# Pressure required for a target volume per atom in CuIrMo2 (Pmm2)

We want to find the pressure that brings the volume per atom of CuIrMo2 (Pmm2) to 13.684 Å³, within 0.020 Å³. The volume per atom is calculated with PBEsol, using Quantum ESPRESSO. Calculations can be run only at the following settings: 0, 2, 4, 6 and 8 GPa.

We start at 8 GPa, which gives 13.596 Å³. With the result too low, the choice of the next setting follows from the fact that pressure lowers the volume per atom. Running 4 GPa gives 13.768 Å³.

Drawing a straight line through the last two results gives about 6.0 GPa for the target. The closest setting that can be run is 6 GPa. It gives 13.680 Å³. The value falls within the tolerance of the target, which completes the search in three runs.